We seek the biaxial strain in the (111) plane at which Si (diamond) has a volume per atom of 21.900 Å³, to within 0.080 Å³. The volume per atom is calculated with PBE using VASP 6.6.1. Consider only 0, +1.5, +3 and +4.5 %, since runs at any other setting are not possible here.

The first run, at 0 %, gives 20.437 Å³. The value so far is too low. Since stretching a crystal usually gives it more volume, the next setting is +3 %. It gives 21.435 Å³. The line through the two most recent results meets the target at roughly +4.4 %. Rounded to an available setting, this is +4.5 %, giving 21.955 Å³. This lies within the tolerance, and the search ends.